## Search over biaxial strain in the (0001) plane for the in-plane stress of MgZnO2 (P3m1)

Search over biaxial strain in the (0001) plane for MgZnO2 (P3m1). Target in-plane stress: 3.703 GPa ± 0.400 GPa. Method PBE, program VASP 6.6.1. We can compute at -2, -1, +1 and +2 %, and at no setting in between.

Run 1: -1 %, result -2.077 GPa.

Current result: too low. Because more stretching needs more tensile stress, +2 % is the setting to try next. The run gives 3.687 GPa. The target is met within tolerance after two runs. No further runs.